Matching a specified Debye temperature among crystals that contain tantalum

Target: Debye temperature of 809.3 K, tolerance 10.0 K. Candidates: 10 crystals that contain tantalum. Method: PBEsol. Program: VASP 6.6.1. Calculations are made one candidate at a time.

The mean atomic mass of each candidate is already known and is listed below.

| candidate | structure | mean atomic mass (u) |
|---|---|---|
| Ta2Mo | I4/mmm | 153 |
| TaAu | P4/mmm | 189 |
| TaRuW2 | F-43m | 162 |
| ScTaO4 | P-1 | 48 |
| HfTaC2 | P-4m2 | 96 |
| TaNbRu2 | P4/mmm | 119 |
| TaVB4 | Pmma | 46 |
| Sr2TaAlO6 | P4/mmm | 48 |
| TaAlPb2O6 | Fm-3m | 72 |
| TaMoN | P4/nmm | 97 |

The choice is guided by earlier results for crystals that contain tantalum: in these, the Debye temperature is mostly lower where the mean atomic mass is higher.

Run 1, Sr2TaAlO6: 609.1 K. To raise the result, TaVB4 is chosen, whose mean atomic mass is lower (46 u). Its value is 813.0 K. This crystal meets the criterion, which concludes the search.